We want to find the share of Si replaced by Sn that brings the formation energy of SiO2 (P6_3/mmc) to −1.924 eV/atom, with a tolerance of 0.080 eV/atom, using PBEsol calculations in GPAW. We are restricted to the settings 0, 25, 50, 75 and 100 %, and no other runs can be performed.

The first run, at 100 %, gives −1.237 eV/atom. The first run sat at the very edge of the available settings, and its value came out too high. That leaves only one direction in which to move, so the next run uses 75 %. The result is −1.576 eV/atom.

A straight line through the last two runs reaches the target at about 49 %. The nearest available setting is 50 %, and it gives −1.978 eV/atom. This is within the tolerance of the target, so the search ends here.